For SrPb3 (Cu3Au type), the question is which share of Pb replaced by Sn gives a mean nearest-neighbour distance of 3.5238 Å, with a tolerance of 0.0060 Å. The runs use PBE in GPAW. Calculations are available only at 0, 33.3, 66.7 and 100 %.

The first run, at 100 %, gives 3.4463 Å. The search began at the end of the range of settings, where the result came out too low. This leaves settings on one side only. With 33.3 % the calculation gives 3.5215 Å. This meets the target: at 33.3 % the value is 3.5215 Å, close enough to 3.5238 Å. The search took two runs.